### Sr3Zr2HfO9 (P4/mmm): volume per atom controlled by strain along [001] under uniaxial stress

We look for the strain along [001] under uniaxial stress that brings the volume per atom of Sr3Zr2HfO9 (P4/mmm) to 14.42 Å³, within 0.01 Å³, using PET-OMat-S calculations in UPET. Only the settings -1, 0, +1 and +2 % are available for runs.

First run: -1 %, giving 14.33 Å³. 0 % is chosen next, because the value is too low and stretching a crystal usually gives it more volume. It gives 14.42 Å³. This lies within the tolerance of the target, so no further run is needed. Total: two runs.